Screening of crystals that contain bismuth for a target mean nearest-neighbour distance

Target: a mean nearest-neighbour distance of 2.58 Å, within 0.01 Å, among 14 crystals that contain bismuth. Each candidate is calculated in turn with PET-OMat-S+D3(BJ) in UPET 0.3.1. For guidance, the already known mean atomic mass of every candidate is tabulated below.

```
candidate      structure  mean atomic mass (u)
Bi5SbSe6            P3m1                   137
Ga5BiSb4             R3m                   104
BiSbSe2S             R3m                   104
AlInBiAs             R3m                   106
Bi2Sb2Te3Se3          Pm                   128
BiClO             P4/nmm                    87
CuBiCl4             C2/m                    69
Bi3SbS4Br4            Pm                   100
NbBiCl8             C2/m                    59
Bi5As3Te6             Pm                   145
ScBiTeSe2            R3m                   108
Bi2Sb2Te2Se3S         Pm                   119
BiSb3Te5Se            Cm                   129
Sc2BiSbTe2Se4         Cm                    99
```

Previous results for crystals that contain bismuth indicate that a higher mean atomic mass mostly comes with a larger mean nearest-neighbour distance. Candidates were chosen with this in mind.

A first calculation, for Bi2Sb2Te3Se3, gives 2.91 Å. The value lies above the target. A lower mean atomic mass is therefore sought, and BiClO, at 87 u, gives 2.57 Å. This crystal matches the target, so the search is stopped. Total: two runs.